The task is to find, among 11 crystals that contain scandium, a crystal whose mean nearest-neighbour distance is 2.565 Å within 0.050 Å. Each candidate is calculated in turn with r2SCAN+D3(BJ), using VASP.

Each candidate's mean atomic mass is available in advance, and the values are set out below.

```
candidate	structure	mean atomic mass (u)
ScB5N6	P-6m2	15
ScInS3	P3m1	51
ScCl	R-3m	40
ScHO2	P2_1/m	19
ScHO2	Pnma	19
Sc2BiSbTe6	Pm	119
ScInSe3	P3m1	79
ScB6N7	Fmm2	15
ScAsTeSe2	R3m	81
ScAlSe3	P3m1	62
ScInTe3	P3m1	109
```

In earlier results for crystals that contain scandium, those with a higher mean atomic mass have mostly had a larger mean nearest-neighbour distance, so we choose candidates with this in mind. The search opens with ScAsTeSe2, which gives 2.722 Å. To bring the value down, we move to ScAlSe3, whose mean atomic mass of 62 u is lower. Its result is 2.462 Å. Drawing a straight line through the two most recent results, we expect the target near a mean atomic mass of 70 u. The closest remaining candidate is ScInSe3, at 79 u, which yields 2.586 Å. This is the crystal that meets the target of 2.565 Å, and we stop after three runs.